Question: which pressure brings the maximum zone-centre phonon frequency without LO shift of ScAl2 (cubic Laves) to 493.8 cm⁻¹, within 3.0 cm⁻¹? We use PBEsol calculations in VASP 6.6.1 to find out. You can run the calculation at 0, 2.5, 5 and 10 GPa, but at no other setting.

We start at 0 GPa. The result is 474.6 cm⁻¹. The first setting was at the edge of the range. Its result is too low. The remaining settings all lie on one side of it. Next comes 2.5 GPa, which gives 494.0 cm⁻¹.

This is close enough to 493.8 cm⁻¹. We stop after two runs. By interpolation between the runs, the value 493.8 cm⁻¹ lies at about 2.47 GPa.